## Which strain along [001] under uniaxial stress brings the maximum zone-centre phonon frequency without LO shift of Sc3AlN4 (Cmmm) to a set value?

At which strain along [001] under uniaxial stress does the maximum zone-centre phonon frequency without LO shift of Sc3AlN4 (Cmmm) reach 713.94 cm⁻¹, within 0.70 cm⁻¹? You answer this with LDA calculations in VASP. For this task, you pick your runs from -1, 0, +1 and +2 % and from nothing else.

At +2 %, the first calculation yields 700.12 cm⁻¹. Since the first run sits at an end of the available range and falls short of the target, the search continues on the one side that is left. The next run uses 0 % and gives 708.19 cm⁻¹. A straight line through the last two runs reaches the target at about -1.4 %. The nearest available setting is -1 %, which gives 713.47 cm⁻¹. With this result the search is complete.